Strain along [100] under uniaxial stress required for a given density of NbWSn2S8 (Cm)

Calculations with PBE+D3(BJ) in GPAW determine which strain along [100] under uniaxial stress brings the density of NbWSn2S8 (Cm) to 5.19 g/cm³, within 0.01 g/cm³. The available settings are restricted to 0, +1, +2 and +3 %.

Starting point: +3 %, with a result of 5.12 g/cm³.

+1 % is chosen next because the value so far is too low and stretching a crystal usually lowers its density. It gives 5.19 g/cm³. With this result inside the tolerance of the target, the search is complete.